Runs with PBEsol in Quantum ESPRESSO determine at which pressure the lattice parameter a of AlSb (zinc blende) equals 6.090 Å, within 0.009 Å. For this question, the workflow performs runs at 0, 2, 4 and 6 GPa and at no intermediate setting.

A first run at 0 GPa returns 6.155 Å.

The current result is too high, and pressure usually shortens the lattice parameters. The next run therefore uses 2 GPa and yields 6.085 Å.

The target of 6.090 Å is met within the tolerance, so no further run is needed.

To reach exactly 6.090 Å, interpolation between the runs suggests a setting of about 1.86 GPa.